**The pressure at which TaPbSe2 (P-6m2) reaches the lattice parameter c I was after**

For TaPbSe2 (P-6m2), I searched for the pressure that sets its lattice parameter c to 9.289 Å, within 0.007 Å, using PBEsol in VASP 6.6.1. I could only run the calculations at 0, 1, 2, 3 and 4 GPa, so the answer has to come from those settings.

The first calculation, at 0 GPa, comes out at 9.363 Å. So far the value was too high. It is well established that pressure usually shortens the lattice parameters, so the next setting to try was 1 GPa, and it gave 9.322 Å. By a straight line through the last two points, the target should lie around 1.8 GPa. At 2 GPa, the nearest setting, the result is 9.284 Å. Since this is within the tolerance, there was no need for another run.